For GeSn2N4 (P2_1/m), the strain along [001] under uniaxial stress giving a volume per atom of 15.409 Å³ within 0.010 Å³ is sought through MACE-MPA-0 calculations in MACE. Within this study, simulations are restricted to -2, -1, 0, +1 and +2 %.

At 0 %, the initial calculation yields 15.518 Å³. The value so far is too high. Since stretching a crystal usually gives it more volume, the next run uses -1 % and gives 15.460 Å³. Linear estimation from the last two points suggests about -1.9 %, so -2 % is run next, yielding 15.403 Å³. Agreement with the target of 15.409 Å³ is within the tolerance, which concludes the search after three runs.